The target is a density of 7.35 g/cm³ for ZrPtSe4 (P2/m). A deviation of up to 0.01 g/cm³ is acceptable. We change the strain along [100] under uniaxial stress and calculate with PBE+D3(BJ) in VASP. Keep in mind that only a few settings are available. They are -1.5, 0, +1.5 and +3 %.

The first run is at 0 %. It gives 7.51 g/cm³. The current value is too high. Here the physics helps, since stretching a crystal usually lowers its density. The next setting is therefore +3 %. It gives 7.35 g/cm³. This value lies within the tolerance. The search ends after two runs.